Which of these 8 crystals that contain lanthanum has a formation energy of -2.06 eV/atom, within 0.09 eV/atom? We calculate the formation energy with PBE in the unnamed code, one candidate at a time. Earlier calculations provide the volume per atom for all candidates, listed here.

<table>
<tr><th>candidate</th><th>structure</th><th>volume per atom (Å³)</th></tr>
<tr><td>La4MnS6O</td><td>P6_3mc</td><td>22.444</td></tr>
<tr><td>La4N3F3</td><td>P2/m</td><td>18.068</td></tr>
<tr><td>NaLaZr2O6</td><td>P4/mmm</td><td>14.144</td></tr>
<tr><td>LaCoO3</td><td>cubic perovskite</td><td>11.279</td></tr>
<tr><td>LaCuSO</td><td>P4/nmm</td><td>17.093</td></tr>
<tr><td>LaSb2</td><td>Cmce</td><td>31.049</td></tr>
<tr><td>CaLaSn</td><td>P6_3/mmc</td><td>31.432</td></tr>
<tr><td>La2YSc3O9</td><td>P4/mmm</td><td>13.293</td></tr>
</table>

The search is guided by a trend seen in earlier results for crystals that contain lanthanum, where a larger volume per atom mostly goes with a higher formation energy. Our first calculation is for CaLaSn, with a result of -0.61 eV/atom. To bring the result down, we pick a crystal with a smaller volume per atom, namely La4N3F3 at 18.068 Å³. The calculation gives -2.33 eV/atom. The linear estimate gives a volume per atom of about 20.166 Å³. The nearest candidate left is La4MnS6O, whose volume per atom is 22.444 Å³, and its result is -2.13 eV/atom. So this crystal fits the target within the tolerance, and we stop here.